Using PBE in GPAW, we searched for the biaxial strain in its plane at which the minimum direct gap of ZrHfSe4 (single layer) came to 0.79 eV, within 0.01 eV. Runs were possible only at the settings 0, +0.8, +1.6 and +2.4 %, so the calculations were limited to these values.

The first run, at 0 %, gave 0.53 eV.

The value from the first run was too low, and that run had been made at one end of the range of settings. This left only settings on one side, and of these +0.8 % was run next, giving 0.62 eV.

The last two runs, joined by a straight line, pointed to about +2.31 %. Since the nearest available setting was +2.4 %, the run was made there. It gave 0.79 eV.

The result was within the tolerance, and the search ended here after three runs.